**A screen of crystals that contain gallium for a chosen band gap**

Using optB86b-vdW in VASP, we calculate the band gap of 8 crystals that contain gallium one by one until a value of 1.5 eV, within 0.1 eV, is found. The crystal structures had been relaxed with PBEsol before these calculations.

For all candidates, the mean atomic mass is known in advance, as given in the following table.

| candidate | structure | mean atomic mass (u) |
|---|---|---|
| VGaPb2O6 | P4/mmm | 63.1 |
| GaAlN2 | R-3m | 31.2 |
| ScGaN2 | P3m1 | 35.7 |
| GaIn3Sb2As2 | P-4m2 | 100.9 |
| Al4GaInN6 | Cm | 31.4 |
| YGa2 | P6/mmm | 76.1 |
| Al2Ga3Sb3As2 | Imm2 | 77.8 |
| AlGa3In2P6 | Cm | 54.3 |

The choice of the next candidate follows a tendency seen in earlier results for crystals that contain gallium, where a higher mean atomic mass mostly goes with a smaller band gap. For ScGaN2, the first candidate, the band gap comes out as 0.9 eV. The result lies below the target. Moving to a lower mean atomic mass, we calculate GaAlN2 (mean atomic mass 31.2 u) and find 2.4 eV. A linear estimate from the last two results places the target near a mean atomic mass of 33.9 u. The closest remaining candidate is Al4GaInN6 (31.4 u), which yields 2.4 eV. For the wanted crystal, the guiding rule and the computed results point to a mean atomic mass in the range from 31.4 u to 35.7 u. None of the candidates not yet tried lies within that range, and so the search stops after the three runs. The nearest value we obtained was 0.9 eV, for ScGaN2.